The aim is to find the biaxial strain in the (110) plane at which the mean nearest-neighbour distance of GaAs (zinc blende) reaches 2.418 Å, within 0.002 Å. This is determined by calculations with Tersoff in LAMMPS 22 Jul 2025. The runs are restricted to the settings -2, -1, 0, +1 and +2 %.

At 0 %, the first calculation yielded 2.448 Å.
As the result is too high and stretching a crystal usually moves its atoms apart, the search was moved accordingly. With −1 %, 2.432 Å was obtained.
Joining the last two results by a straight line puts the target at roughly −1.9 %. At −2 %, the nearest available setting, the result was 2.417 Å.
The target of 2.418 Å is thereby met within the tolerance, and the search was stopped.

A complete list of the runs, in the order in which they were performed, is given in the table below.

| strain (%) | mean nearest-neighbour distance (Å) |
|---|---|
| 0 | 2.448 |
| −1 | 2.432 |
| −2 | 2.417 |